# Adjustment of uniaxial strain along x to reach a set shortest interatomic distance for ZnO (wurtzite)

Calculations with LDA in the unnamed code were used to find at which uniaxial strain along x the shortest interatomic distance of ZnO (wurtzite) came to 1.935 Å, within 0.001 Å. The available settings were limited to -3, -2.4, -1.8, -1.2, -0.6 and 0 %, and no runs were made at other values.

The search began at −1.8 %, where the calculation gave 1.932 Å. −0.6 % was tried next and gave 1.940 Å. It had been chosen because the value was too low and because stretching a crystal usually moves its atoms apart. From the last two runs, a linear estimate placed the target at roughly −1.35 %. The nearest setting available was −1.2 %, which gave 1.936 Å. This met the tolerance, and the search stopped after three runs.